At what strain along [110] under uniaxial stress does the transverse strain of KVCuN2 (P-4m2) come to 0.158 %, within 0.030 %? This is settled by calculations with SevenNet using SevenNet-0. In practice this question can only be addressed at -2, -1, +1 and +2 %, since these are the only settings at which runs are possible.

A calculation at +2 % provides the starting value of -0.337 %. The result so far was too low, and since a crystal that is stretched in one direction usually shrinks across it, the next run used +1 %, which gave -0.175 %.

Drawing a straight line through the last two points suggests roughly -1.1 %, so the run is made at the nearest setting, -1 %, which yields 0.137 %. Since this meets the target of 0.158 % within the tolerance, the search ended here, having required three runs in all.